Using CP2K 2026.2 and rev-vdW-DF2, a series of runs was performed on Li4TaNb2BiO12 (R3) to locate the strain along [0001] under uniaxial stress at which its minimum direct gap equals 2.092 eV within 0.010 eV. The geometries were taken from an earlier relaxation performed with PBEsol. Only the following settings can be computed: -3, -1.5, 0, +1.5 and +3 %.

The search begins at 0 %, where the result is 2.167 eV. The value is too high. To establish which way to move, a further run is made at −3 %, with the result 2.275 eV. A straight line through the last two runs reaches the target at about +2.1 %. The nearest available setting, +1.5 %, gives 2.096 eV. The tolerance is satisfied with this run, which concludes the search after three runs.